### Finding the pressure that gives ZnF2 (rutile) a set lattice parameter a

We sought the pressure at which the lattice parameter a of ZnF2 (rutile) reached 4.6633 Å to within 0.0100 Å, using PBE calculations in GPAW. Runs were possible only at 0, 4, 8 and 16 GPa.

We started at 0 GPa, which gave 4.7979 Å. The result so far was too high. It is known that pressure usually shortens the lattice parameters, so 8 GPa was chosen next and gave 4.6617 Å. This met the target of 4.6633 Å within the tolerance after two runs in total.